Which biaxial strain in the (100) plane puts the density of Ge2N2O (Cmc2_1) at 4.674 g/cm³, allowing 0.010 g/cm³ either way? Runs with SevenNet-l3i5 in SevenNet provide the answer. The calculations could be run only at -3.6, -2.4, -1.2 and 0 %.

A first run at 0 % returns 4.426 g/cm³. A known effect guides the next step: stretching a crystal usually lowers its density. The value so far is too low. So the search moves to -1.2 %. That run gives 4.507 g/cm³. A straight line through the last two runs reaches the target at about -3.7 %. The nearest available setting is -3.6 %, which gives 4.676 g/cm³. This meets the target closely enough, and the search ends.